At which pressure does the volume per atom of CoRh (R-3m) reach 11.980 Å³, within 0.010 Å³? I answered this with PBEsol calculations in VASP 6.6.1. Runs are possible at 0, 1.5, 3 and 4.5 GPa and at no other settings.

I began with 3 GPa and got 12.060 Å³.

The result so far is too high. Since pressure lowers the volume per atom, I moved to 4.5 GPa, which gives 11.986 Å³. This lies within the tolerance, which ends the search after two runs.